# Finding the pressure at which BP (zinc blende) reaches a chosen band gap

The aim here is a band gap of 1.23 eV for BP (zinc blende), accurate to 0.01 eV, and the setting to vary is the pressure. All runs use PBE+D3 in SIESTA. It is worth stating the constraint explicitly: the only settings available for runs are 0, 5, 10 and 20 GPa.

The first calculation is done at 0 GPa. It gives 1.30 eV. With the first run at one end of the range and its value too high, there is only one direction left to search. 10 GPa comes next and yields 1.23 eV. That lies within the tolerance of the target, so the search ends here.